The task is to pick out, among 12 crystals that contain gadolinium, one with a density of states near the Fermi level of 0.342 states/eV per atom, within 0.040 states/eV per atom. Each candidate is calculated in turn with LDA in PySCF 2.15.1. The structures themselves were not optimized in this step but had already been relaxed with PBEsol. The table below lists the mean atomic mass of each candidate, which is already known.

```
candidate    structure  mean atomic mass (u)
GdCd         CsCl type                 134.8
SmGd         NiAs type                 153.8
GdPt3       Cu3Au type                 185.6
GdAg         CsCl type                 132.6
GdIr3       Cu3Au type                 183.5
GdIn5Rh         P4/mmm                 119.2
GdSn3       Cu3Au type                 128.3
GdYGe2            Amm2                  97.9
GdRu3       Cu3Au type                 115.1
GdRh3B           Pm-3m                  95.4
GdAl2      cubic Laves                  70.4
GdC2            I4/mmm                  60.4
```

For crystals that contain gadolinium, previous calculations show that those with a higher mean atomic mass usually also have a higher density of states near the Fermi level, and the search makes use of this trend.

First in line is GdCd, with a calculated density of states near the Fermi level of 0.632 states/eV per atom. That is too high, so the next candidate should have a lower mean atomic mass: GdIn5Rh, with 119.2 u. It gives 0.317 states/eV per atom. That falls inside the tolerance, so this is the crystal the search set out to find.